The aim is to find which of 14 crystals that contain gallium has a maximum atomic spin moment of 3.19 μB, within 0.10 μB. The maximum atomic spin moment is calculated with rVV10 in the unnamed plane-wave code, one candidate at a time. The table below gives the volume per atom of each candidate, taken from earlier calculations.

```
candidate              volume per atom (Å³)
TiAl2GaSb2As2 (Pmm2)                 27.497
Ga2Fe2Te5 (P-3m1)                    27.657
TiGaS2Br2 (Pmm2)                     23.841
TiAl2GaSb4 (P-4m2)                   30.983
TiAl2GaAs4 (P-4m2)                   24.296
Ga2CoS4 (P-3m1)                      19.681
MnGa2S4 (P-3m1)                      21.258
TiGaCl6 (R3)                         23.890
Ga2Fe2Se5 (P-3m1)                    22.410
TiAl2GaSb2As2 (P-4m2)                27.424
CrGaS2Br2 (Pmm2)                     23.152
CrGa2S4 (P-3m1)                      20.813
Ga2Fe2O5 (P-3m1)                     11.416
Ga2Fe2S5 (P-3m1)                     19.294
```

The search is guided by a trend seen in earlier results for crystals that contain gallium, where a larger volume per atom mostly comes with a smaller maximum atomic spin moment. We begin with TiGaCl6, for which the calculation gives 0.63 μB. As the result falls short of the target, we turn to a crystal with a smaller volume per atom, namely Ga2Fe2O5 (11.416 Å³), which yields 3.60 μB. To bring the value down toward the target, we move to a larger volume per atom with Ga2Fe2S5, whose volume per atom is 19.294 Å³. Its result is 3.21 μB. That value is close enough to the target of 3.19 μB, so this crystal is the one sought.